At which biaxial strain in the (0001) plane does the mean nearest-neighbour distance of NiS (NiAs type) reach 2.391 Å, within 0.002 Å? Calculations with PBE in VASP answer this. Calculations are available only at the following settings: 0, +1.2, +2.4 and +3.6 %.

The search begins at +3.6 %, with a result of 2.418 Å. So far the result is too high. It is known that stretching a crystal usually moves its atoms apart. The search therefore continues with +2.4 % and obtains 2.403 Å. From the last two runs, a linear estimate gives about +1.4 %. The closest available setting, +1.2 %, yields 2.390 Å. This lies within the tolerance of the target, so the search ends after three runs.